To find a crystal among 9 films with (10-10) faces with a maximum atomic spin moment of 2.114 μB (within 0.100 μB), candidates were calculated one after another at the PBEsol level using SIESTA. Prior to these calculations, all structures were relaxed with PBE.

For each candidate, the table below gives the density of states near the Fermi level obtained in earlier calculations.

```
candidate       crystal structure                   film  DOS within 0.2 eV of the Fermi level (states/eV per atom)
NbMnAs2(10-10)              P-3m1                  9.3 Å                                                      0.729
CoRh(10-10)                  R-3m                  6.1 Å                                                      1.641
MnCdTe2(10-10)              P-3m1                 11.0 Å                                                      0.295
Co2Pd(10-10)             P6_3/mmc                 14.5 Å                                                      1.307
CrSb(10-10)             NiAs type                 13.9 Å                                                      0.514
Co2Rh(10-10)            CdI2 type                 11.3 Å                                                      1.316
CoRu(10-10)                 P-3m1                  4.6 Å                                                      1.409
Zr2VN3(10-10)                   –  8 Å, V at the surface                                                      0.612
NiAu(10-10)                  R-3m                  6.5 Å                                                      1.600
```

Since earlier results for films with (10-10) faces show that a higher density of states near the Fermi level mostly goes with a smaller maximum atomic spin moment, the candidates are chosen with this in mind. We began with MnCdTe2(10-10), whose maximum atomic spin moment comes out as 4.356 μB. The value lies above the target, and the next candidate, Co2Pd(10-10), has a higher density of states near the Fermi level of 1.307 states/eV per atom. It yields 2.038 μB. This crystal is therefore the one that was looked for, and the search ends after two runs.